Here I try to find, out of 13 crystals of space group P-6 that contain nitrogen, one whose Young's modulus is 130 GPa within 7 GPa. Each candidate is calculated separately with MACE-MPA-0 in MACE 0.3.16. From earlier calculations, I already have the volume per atom for every candidate:

```
candidate	volume per atom (Å³)
TaNb4VN6	11.16
Ti3Si3N8	12.10
Ge3Sn3N8	14.70
ZrTaN2	12.30
Si3Pb3N8	14.44
ZrWN2	11.63
Zr3Si3N8	13.54
Hf3Ge3N8	14.80
Ti3CrW2N6	10.19
TiTaWN3	10.65
HfWN2	11.50
HfTa2N3	11.67
Ta2VN3	10.48
```

In earlier results for crystals of space group P-6 that contain nitrogen, the Young's modulus mostly falls as the volume per atom rises, so a larger volume per atom points to a lower Young's modulus. I picked candidates on that basis. For HfTa2N3, the first candidate, I get 250 GPa. That is too high, so I take a crystal with a larger volume per atom next: Ge3Sn3N8, with 14.70 Å³. It gives 126 GPa. With this result, the search is complete. This is the crystal I was after.